Search for the biaxial strain in the (001) plane that brings the density of ScN (rock salt) to 4.205 g/cm³, within 0.010 g/cm³. The values are calculated with PBE in GPAW 26.7.0. Runs can be made only at 0, +1.2, +2.4 and +3.6 %. Settings in between cannot be run.

The search begins at 0 %, with a result of 4.281 g/cm³. Because stretching a crystal usually lowers its density and the current value is too high, the next setting to try is +1.2 %. This yields 4.206 g/cm³. The target was 4.205 g/cm³. This result is within the tolerance, so the search ends.